For Si4Ge5Sn (R3m), we look for the biaxial strain in the (11-20) plane at which the mean nearest-neighbour distance comes to 2.420 Å, allowing a deviation of 0.003 Å. Each run uses PBE in VASP. Calculations are available only at the following settings: -2, -1, 0, +1 and +2 %.

The first run, at 0 %, gives 2.450 Å. Recall that stretching a crystal usually moves its atoms apart. The value so far being too high, the next run takes −1 %, and the result is 2.434 Å. A straight line through the last two runs reaches the target at about −1.9 %. The nearest available setting is −2 %, which gives 2.418 Å. Since this result is within the tolerance of the target, no further run is needed.